Searching crystals of space group P1 for a wanted longitudinal speed of sound

Our candidates are 11 crystals of space group P1. The goal is a longitudinal speed of sound of 6.45 km/s, within 0.10 km/s. Each calculation uses PET-MAD-S 1.6 in UPET and covers one crystal. The table below lists the volume per atom for every candidate, taken from earlier calculations.

```
candidate	volume per atom (Å³)
Zn2Sn2SbAsP2	25.267
CdHg4Te4Se	34.217
CdCu2SnSe2S2	22.822
Si3SnSe7S	27.134
Ga2BSbP2	19.051
In4Se5S	28.830
Mg2Zn2TeSeS2	24.207
ScAlCu2SeS3	20.291
CuAsN2	11.663
Y2Sc4AlGaN8	11.716
TaNbPN	13.541
```

Earlier results for crystals of space group P1 link the two properties the opposite way: a larger volume per atom mostly comes with a lower longitudinal speed of sound. This holds for crystals of space group P1, and we use it to guide the choice.

1. Our first calculation is for ScAlCu2SeS3. It gives 5.14 km/s.
2. Too low. The next candidate should have a smaller volume per atom. We choose TaNbPN, whose volume per atom is 13.541 Å³, and get 6.39 km/s.

So the search ends here, after two runs. This is the crystal we wanted.